There are 9 crystals that contain zinc to choose from. The target is a density of 5.794 g/cm³, with a tolerance of 0.060 g/cm³. The candidates are calculated one after another with WC in SIESTA 5.4.2.

The table below shows the known mean atomic mass of each candidate.

\begin{tabular}{lr}
\hline
candidate & mean atomic mass (u) \\
\hline
ZrZnCu2 (Heusler) & 71 \\
K2MgZnF6 (Fm-3m) & 28 \\
Zn5TeSeS3 (Imm2) & 63 \\
ZnCdSiO4 (Imma) & 39 \\
Zn2Cd3Te5 (R3m) & 111 \\
ZnSiO3 (R-3) & 28 \\
BaZnO2 (Cmcm) & 59 \\
Mg2ZnCdO4 (R3m) & 36 \\
Zn3Te2S (P-3m1) & 81 \\
\hline
\end{tabular}

Earlier results for crystals that contain zinc show a trend. Those with a higher mean atomic mass mostly have a higher density. We use this to guide the choice. The first crystal to be calculated is K2MgZnF6. It gives 3.555 g/cm³. The value lies below the target. A crystal with a higher mean atomic mass is therefore next. This is Zn3Te2S, at 81 u. The result is 6.451 g/cm³. Following a linear estimate, the target should lie at a mean atomic mass of about 69 u. No remaining crystal is closer to this than ZrZnCu2, at 71 u. Its result is 8.291 g/cm³. The result for ZrZnCu2 moved away from the target, against the rule of thumb. So the mean atomic mass is not all that counts. The search continues. Since the value is too high, the search moves to a lower mean atomic mass. The next candidate is ZnCdSiO4, with 39 u. It gives 5.813 g/cm³. The result lies within the tolerance. This crystal is the answer, found after four runs.